Aim of this experiment: find the strain along [0001] under uniaxial stress that brings the band gap of MgCdS2 (P3m1) to 3.688 eV (tolerance 0.008 eV). Method: PBE0@PBE, as implemented in GPAW 26.7.0. All structures come from a preceding relaxation carried out with PBEsol. For this question, only the settings -1.5, 0, +1.5 and +3 % are open to us in the runs.

At -1.5 %, the first calculation gives 3.732 eV. Because the opening run was made at an extreme setting and already gave a value that is too high, the search can only move in one direction. We continue with 0 %, which yields 3.691 eV. That is close enough to the target, and no further run is needed.